Among 13 crystals of three elements, I searched for one with a maximum zone-centre phonon frequency without LO shift of 427 cm⁻¹, within 20 cm⁻¹. The calculations used SevenNet-0 in SevenNet 0.13.0, one candidate per run. Below is the mean atomic mass of each candidate, known before the search.

| candidate | structure | mean atomic mass (u) |
|---|---|---|
| Co3PdSi8 | Cmmm | 42.32 |
| CuSbSe2 | R3m | 85.81 |
| GdScO3 | P3m1 | 50.04 |
| MnAl2Ir | P4/mmm | 75.28 |
| CuAsTe2 | R-3m | 98.42 |
| Ga2BiAs | P-4m2 | 105.84 |
| HfSi3C4 | P3m1 | 38.85 |
| LaTaO4 | P-4m2 | 63.98 |
| ZrHf5N2 | C2 | 126.46 |
| Co2NiSi6 | P-3m1 | 38.34 |
| RhIr2Mo | P3m1 | 145.82 |
| GaPt2Re | Heusler | 161.52 |
| GaAlSb2 | R3m | 85.06 |

For crystals of three elements, earlier results link the two properties in opposite directions. Those with a higher mean atomic mass mostly have a lower maximum zone-centre phonon frequency without LO shift. I picked candidates on that basis.

1. I started with Ga2BiAs, which gives 192 cm⁻¹.
2. That is too low. So the next candidate has a lower mean atomic mass: LaTaO4, at 63.98 u. It gives 662 cm⁻¹.
3. The linear estimate from the last two results points to a mean atomic mass near 84.91 u. The closest remaining candidate is GaAlSb2, with 85.06 u. Its result is 280 cm⁻¹.
4. Joining the last two results with a straight line, the target falls at a mean atomic mass of about 76.95 u. Of the remaining crystals, MnAl2Ir is closest, at 75.28 u. It gives 307 cm⁻¹.

The short answer is that the search found nothing. In total it took four runs. Based on what we computed and on the search rule, the mean atomic mass we need lies between 63.98 u and 75.28 u. I went through the candidates we had not tried yet. None of them has a mean atomic mass in that range. The best we got was 307 cm⁻¹, for MnAl2Ir.